Net spin moment per atom search among crystals that contain vanadium

Goal: a net spin moment per atom of 0.14 μB, within 0.01 μB, among 13 crystals that contain vanadium. Method optB88-vdW, program SIESTA 5.4.2, one crystal per run. Input structures: relaxed with PBE+D3(BJ). Known values of density of states near the Fermi level from previous calculations, per candidate:

\begin{tabular}{lr}
\hline
candidate & DOS within 0.2 eV of the Fermi level (states/eV per atom) \\
\hline
ZrHfVTe6 (P3m1) & 0.5 \\
VPtSe2S2 (C2/m) & 0.4 \\
VInTe2Se2 (P-6m2) & 0.6 \\
VWSe2S2 (P-6m2) & 0.4 \\
VWSeS3 (P3m1) & 0.4 \\
HfVPtTe6 (P3m1) & 0.5 \\
VAsBr (P3m1) & 0.7 \\
VPtTe4 (P2/m) & 0.6 \\
HfVSnTe6 (P3m1) & 0.6 \\
HfTaVSe6 (P3m1) & 0.5 \\
HfTiVTe6 (P3m1) & 0.5 \\
VMoSe2S2 (P-6m2) & 0.4 \\
VPtSe4 (P-3m1) & 0.5 \\
\hline
\end{tabular}

Previous results for crystals that contain vanadium: higher density of states near the Fermi level, mostly larger net spin moment per atom. Used to order the candidates.

First candidate: VWSeS3. Net spin moment per atom: 0.10 μB. To bring the result up, ZrHfVTe6 is calculated next, with a higher density of states near the Fermi level of 0.5 states/eV per atom. It gives 0.14 μB. This is the crystal sought. Search closed.